Among 15 crystals that contain iron, one with a density of states near the Fermi level of 0.973 states/eV per atom, within 0.030 states/eV per atom, was sought. Each candidate was calculated in turn with PBEsol in GPAW. The structures used here came from an earlier relaxation with LDA. The table below lists the known mean atomic mass of each candidate.

```
candidate   structure  mean atomic mass (u)
MnFe3           P-6m2                 55.62
Fe2Pd4SiGe     P4/mmm                 79.76
TiFeCoRe         P4mm                 87.21
FeHO2            Cmcm                 22.21
Fe3Rh            R-3m                 67.61
MnFe2Si       Heusler                 48.68
Ti2FeS4          C2/m                 39.97
MnFe3          P4/mmm                 55.62
La2AlFeO6      P4/mmm                 45.66
MnFe3            C2/m                 55.62
FeHSe2           Pnnm                 53.70
BiFeO3            R3c                 62.56
Fe3NiB2          Fmm2                 41.31
Fe4Si3Pb           R3                 64.35
LiFeS2          P-3m1                 31.73
```

For crystals that contain iron, a higher mean atomic mass had mostly gone with a higher density of states near the Fermi level in earlier results, and this was used to decide which candidate to try. For MnFe3 (C2/m), the first candidate, the density of states near the Fermi level came out as 1.597 states/eV per atom. Too high, so the search moved to a lower mean atomic mass, choosing FeHO2 at 22.21 u. It gave 0.617 states/eV per atom. A linear estimate from the last two results pointed to a mean atomic mass of about 34.35 u. The nearest remaining candidate was LiFeS2 (31.73 u), which gave 0.851 states/eV per atom. A straight line through the last two results put the target at a mean atomic mass of about 36.69 u. Of the candidates left, Ti2FeS4 came nearest, at 39.97 u, and gave 0.517 states/eV per atom. With Ti2FeS4, the result moved away from the target despite its mean atomic mass. The rule of thumb did not hold here, and the search went on. Being too low, the result pointed to a higher mean atomic mass. MnFe2Si (48.68 u) was calculated next and gave 0.980 states/eV per atom. This was the crystal that was sought, and the search stopped after five runs.